Here's a search for the biaxial strain in the (100) plane at which GaInTeSe (Cm) has a mean nearest-neighbour distance of 2.624 Å (tolerance 0.001 Å). All runs are PBE+D3(BJ), done in GPAW 26.7.0. Only -1.5, -0.75, 0, +0.75 and +1.5 % are available as settings for the runs, so intermediate values can't be checked directly.

The first run, at 0 %, gives 2.619 Å. The current value is too low, and stretching a crystal usually moves its atoms apart. That makes +1.5 % the sensible next step. It gave 2.630 Å.

Drawing a straight line through the last two results puts the target at roughly +0.68 %. The closest available setting, +0.75 %, gives 2.624 Å. Good enough, as it's inside the tolerance, and the search ends there.

All of the runs mentioned so far are collected here, oldest first:

| strain (%) | mean nearest-neighbour distance (Å) |
|---|---|
| 0 | 2.619 |
| 1.5 | 2.630 |
| 0.75 | 2.624 |